The search covers 8 crystals that contain gallium, looking for a band gap of 0.98 eV within 0.06 eV. I calculated the band gap for one candidate at a time, with PBEsol in SIESTA. We already have the mean nearest-neighbour distance of each candidate from previous calculations. They are:

\begin{tabular}{lrr}
\hline
candidate & structure & mean nearest-neighbour distance (Å) \\
\hline
V6GaPb & Pm-3 & 2.372 \\
Al4GaP5 & Cm & 2.378 \\
GaIn3As4 & Pm & 2.565 \\
InGaZnO4 & Imma & 2.028 \\
AlGaInN3 & Cm & 1.949 \\
GaInSb2 & P3m1 & 2.713 \\
Ga6As5P & P3m1 & 2.442 \\
TiTaGaO6 & P4\_2nm & 1.965 \\
\hline
\end{tabular}

The choice is guided by earlier results for crystals that contain gallium: in those, a larger mean nearest-neighbour distance mostly came with a smaller band gap.

I started with TiTaGaO6, which gives 1.67 eV. Too high, so the next choice is a crystal whose mean nearest-neighbour distance is larger. That is V6GaPb, at 2.372 Å, and it comes out at 0.00 eV. This is less than the target, which points toward a smaller mean nearest-neighbour distance. InGaZnO4, with 2.028 Å, gives 1.60 eV. So the search ends here with no hit. It is worth seeing how that conclusion is reached. The results and the guiding rule together say the wanted crystal should have a mean nearest-neighbour distance between 2.028 Å and 2.372 Å, and when I checked the candidates we had not run yet, none of them fell between those values. The closest result was InGaZnO4's, at 1.60 eV.